At which biaxial strain in the (110) plane does TiN (rock salt) have a mean nearest-neighbour distance of 2.1008 Å, within 0.0030 Å? The calculations below, done with PET-MAD-S 1.6 in UPET 0.3.1, answer this. The available settings for runs are -2, -1, 0, +1 and +2 %, and no others.

At 0 %, the first run gives 2.1208 Å. The value so far is too high. Since stretching a crystal usually moves its atoms apart, the next run was −2 %, which gave 2.0783 Å. The linear estimate from the last two runs is about −0.9 %. The closest setting available is −1 %, giving 2.0995 Å. This lies within the tolerance of the target, which ends the search.